At which biaxial strain in the (001) plane does the density of LuNiBi (half-Heusler) reach 11.79 g/cm³, within 0.01 g/cm³? We answer this with PBEsol calculations in VASP 6.6.1. Runs can be performed at -1.5, -1, -0.5 and 0 %, but not at any intermediate setting.

At 0 %, the first result is 11.70 g/cm³. The result so far is too low. Since stretching a crystal usually lowers its density, we move to -1 %, which gives 11.87 g/cm³. By a linear estimate the target lies near -0.53 %. The nearest setting we can use is -0.5 %, which gives 11.78 g/cm³. That result meets the target of 11.79 g/cm³ within the tolerance, and we stop after three runs.